Identifying a crystal of specified ionisation energy among films with (11-20) faces

Which of 12 films with (11-20) faces has an ionisation energy of 4.813 eV, to within 0.100 eV? To answer this, candidates are calculated one after another with LDA in VASP 6.6.1. Values of the band gap from earlier calculations are listed below for all candidates.

```
candidate,crystal structure,film,band gap (eV)
ScAlN2(11-20),R3m,4.8 Å,1.4
Si3Ge2C(11-20),P3m1,3.6 Å,0.5
BaSrCuBrO2(11-20),R3m,4.1 Å,1.6
In2SbP(11-20),P3m1,4.3 Å,1.5
Al5AsP4(11-20),R3m,7.8 Å,1.2
MgZn2CdO4(11-20),P3m1,6.5 Å,1.5
CdHgTeSe(11-20),P3m1,4.4 Å,1.7
RbLaF4(11-20),R-3m,8.3 Å,6.0
Ba2PCl(11-20),R-3m,6.8 Å,0.4
GeSn(11-20),R-3m,"6.4 Å, H-capped",0.8
LiTaO3(11-20),R3c,5.1 Å,3.9
Ga3SbAsP(11-20),P3m1,8.0 Å,0.7
```

The choice of candidates is guided by earlier results for films with (11-20) faces, in which a larger band gap mostly accompanies a higher ionisation energy.

The first candidate is Al5AsP4(11-20), with a calculated ionisation energy of 5.820 eV. As the result exceeds the target, the next candidate should have a smaller band gap. Ba2PCl(11-20), at 0.4 eV, is chosen and yields 3.131 eV. A linear estimate from the last two results places the target near a band gap of 0.9 eV. The nearest remaining candidate is GeSn(11-20), with 0.8 eV, which yields 4.790 eV. This result matches the target within the tolerance, so the crystal is the one being looked for. The search required three runs.